### What share of In replaced by Ga gives InN (zinc blende) the wanted Debye temperature

I search for the share of In replaced by Ga that gives InN (zinc blende) a Debye temperature of 370.99 K (tolerance 10.00 K), calculating with PBE in VASP 6.6.1. I can only run the calculations at 0, 25, 50, 75 and 100 %.

Starting point: 25 %, giving 411.86 K. The value is above the target, but one point is not enough to know which way to go. At 75 % I get 525.84 K.

From a straight line through the last two runs the target should lie at about 7 %. At 0 %, the closest I can use, I get 366.52 K. That is inside the tolerance, and I need no further runs.

For reference, here are all the runs, in the order I ran them.

| share replaced (%) | elastic Debye temperature (K) |
|---|---|
| 25 | 411.86 |
| 75 | 525.84 |
| 0 | 366.52 |